Runs with EAM in LAMMPS were used to locate the biaxial strain in the (0001) plane at which the in-plane stress of Co3Pt2 (P-3m1) equals -2.5 GPa to within 0.5 GPa. The set of possible settings is fixed: -1.5, -0.75, +0.75 and +1.5 %.

Starting at +1.5 %, the result is 4.6 GPa.
So far the value is too high. The next setting follows from the fact that more stretching needs more tensile stress, which points to +0.75 %. Its result is 2.4 GPa.
A linear estimate from the last two points puts the target near -0.92 %. The closest setting that can be run is -0.75 %, and it gives -2.5 GPa.
That is within the tolerance, so the search stops here.